# Finding the biaxial strain in the (010) plane that gives Ni7PdSi8 (Pm) a chosen in-plane stress

For Ni7PdSi8 (Pm), the in-plane stress should reach 0.6 GPa, give or take 0.1 GPa. The setting varied is the biaxial strain in the (010) plane, and each run uses PBE in VASP. Runs are available only at the following settings: -1, -0.5, +0.5 and +1 %.

Starting at +0.5 %, the calculation gives 0.3 GPa. At this point the value is too low. We know that more stretching needs more tensile stress. Following that, the next choice is +1 %, and the result is 0.6 GPa. The result lies within the tolerance, and the search is finished.